The minimum direct gap of Si2GeSnO8 (P1) should come to 2.987 eV, within 0.005 eV. The strain along [001] under uniaxial stress that achieves this is sought with PBE in GPAW. The available settings are -0.8, 0, +0.8 and +1.6 %, and nothing in between can be run.

Starting at +1.6 % yields 2.909 eV.

Run one took an extreme setting and fell short. Settings on one side are all that is left. Trying +0.8 % gives 2.951 eV.

From the last two runs, a linear estimate gives roughly +0.11 %. 0 % is the nearest setting on offer, and it yields 2.986 eV.

Close enough to 2.987 eV. The search stops after three runs.

Below, each run from the text above appears in sequence.

<table>
<tr><th>strain (%)</th><th>minimum direct gap (eV)</th></tr>
<tr><td>1.6</td><td>2.909</td></tr>
<tr><td>0.8</td><td>2.951</td></tr>
<tr><td>0</td><td>2.986</td></tr>
</table>